**Searching crystals of space group P3m1 for a chosen mean nearest-neighbour distance**

The question is which of 14 crystals of space group P3m1 has a mean nearest-neighbour distance of 1.99 Å, within 0.03 Å. We calculate the mean nearest-neighbour distance one candidate at a time, with PBE in the unnamed plane-wave code.

Each candidate's mean atomic mass is known in advance. Here they are.

```
candidate,mean atomic mass (u)
GaInSb2,107.0
TaSi5C6,32.8
Ni2CuPb,97.0
Y2GaN3,48.3
Cu3SeS2,55.6
MgCu5O6,36.5
Ga3SbAs2,80.1
Co9Cu5,60.6
SiGe2Sn,73.0
AlIn2Sb2As,95.8
Al2BiAs,84.5
GaInAsP,72.6
Al2SbAs,62.7
Si3SnC2,37.8
```

Among crystals of space group P3m1, a higher mean atomic mass has mostly gone with a larger mean nearest-neighbour distance in earlier results. We use this to decide which candidate to try. Our first choice is GaInSb2. The result is 2.74 Å. Since the value is too high, we pick a candidate with a lower mean atomic mass. That is Y2GaN3, at 48.3 u, which yields 2.12 Å. The straight line through the two most recent results meets the target at a mean atomic mass near 36.0 u. So MgCu5O6 is next, at 36.5 u, and it gives 1.95 Å. A straight line through the last two results puts the target at a mean atomic mass of about 39.3 u. Of the remaining candidates, Si3SnC2 comes nearest (37.8 u), and it gives 2.00 Å. This crystal satisfies the requirement, and we can stop after four runs.